The pressure is adjusted until the Fermi velocity of Ni (fcc) lies within 0.007 ×10⁵ m/s of 2.892 ×10⁵ m/s. Each run uses PBE as implemented in VASP. Only the settings 0, 3, 6 and 12 GPa are accessible in the calculations.

Starting at 0 GPa, the calculation returns 2.760 ×10⁵ m/s. The first run was made at an extreme setting. Its result was too low. This left only the settings on one side as candidates. The next choice was 6 GPa, which gave 2.829 ×10⁵ m/s. The last two runs suggest, by a linear estimate, a setting of about 11.5 GPa. The closest available one is 12 GPa. It gives 2.893 ×10⁵ m/s. This result lies within the tolerance, so the search ends here.